**Finding the strain along [010] under uniaxial stress at which TiSnS4 (Imma) reaches a target volume per atom**

At what strain along [010] under uniaxial stress does TiSnS4 (Imma) reach a volume per atom of 22.525 Å³, within 0.010 Å³? Calculations with SevenNet-l3i5 in SevenNet can answer that, as follows. Only the following settings can be run: -1, -0.5, 0, +0.5 and +1 %.

Starting at 0 %, the calculation gives 22.592 Å³. Here it helps to recall that stretching a crystal usually gives it more volume. The value is currently too high, so the next run uses −1 % and gives 22.495 Å³. Fitting a straight line to the last two runs gives roughly −0.69 %. Taking the nearest available setting, −0.5 %, the result is 22.544 Å³. No setting hits the target. The target of 22.525 Å³ lies between the results for −1 % and −0.5 %, which are neighbouring settings, but neither result is within tolerance. The closest is −0.5 %, with 22.544 Å³. A straight line between the two results reaches the target at about −0.69 %.